**Finding the strain along [100] under uniaxial stress that gives HfWO5 (Pm) the wanted volume per atom**

At which strain along [100] under uniaxial stress does the volume per atom of HfWO5 (Pm) reach 14.139 Å³, within 0.007 Å³? We answer this with PBE calculations in VASP. The workflow accepts only 0, +0.75, +1.5 and +2.25 % as settings, so the answer has to come from this list.

The first run, at +0.75 %, gives 14.090 Å³. With the value too low, we turn to +2.25 %, because stretching a crystal usually gives it more volume. This run gives 14.184 Å³. A straight line through the last two runs reaches the target at about +1.53 %. The nearest available setting is +1.5 %, which gives 14.136 Å³. That is within the tolerance, so no further runs are needed.